We used GPAW with r2SCAN to work out which biaxial strain in the (0001) plane gave SiGe4Sn3 (R3) a volume per atom of 24.6 Å³, allowing 0.1 Å³ either way. Only the settings -1, 0, +1 and +2 % are admissible for the calculations.

The first run, at −1 %, gave 24.2 Å³. At this point the value was too low. We knew that stretching a crystal usually gives it more volume, so we moved to 0 %, which gave 24.6 Å³. This was close enough to 24.6 Å³, so no further runs were needed.